Search over thickness of a film with (11-20) faces for a given electron affinity of Cs2O (R-3m)

This part of the data set records a search for the thickness of a film with (11-20) faces that brings the electron affinity of Cs2O (R-3m) to 1.198 eV, to within 0.009 eV, using calculations with HSE06@PBE in GPAW. Structural relaxation was done in a separate, earlier step with r2SCAN, and the values here were computed on the resulting structures. Because runs are possible only at 6.2, 10.3, 14.4 and 18.6 Å, any setting outside this list lies beyond what the data set can address.

The initial run is made at 10.3 Å and gives 1.249 eV. The result is too high, but one run cannot show which way the setting should change, so the next calculation is done at 18.6 Å. It gives 1.176 eV.

Because the values at 10.3 Å and 18.6 Å lie on either side of the target, the next point is chosen at 14.4 Å, between them. It gives 1.199 eV. With this the search was complete, since the result is within the tolerance.

Each run mentioned in this section appears in the table below, arranged in the order of execution.

```
thickness (Å)  electron affinity (eV)
10.3                            1.249
18.6                            1.176
14.4                            1.199
```